PBEsol calculations in SIESTA are used to find the pressure that gives NiAs (NiAs type) a lattice parameter a of 3.597 Å. A result within 0.008 Å counts as a match. The settings that can be computed are 0, 5, 10 and 15 GPa.

The first run, at 5 GPa, gives 3.575 Å.

The value so far is too low. It is known that pressure usually shortens the lattice parameters. The next setting is therefore 0 GPa. It gives 3.614 Å. The search ends without a match. The target of 3.597 Å falls between the results for the neighbouring settings 0 GPa and 5 GPa. Neither result is within the tolerance. The best is 0 GPa, with 3.614 Å. A straight line between them would reach the target at about 2.2 GPa.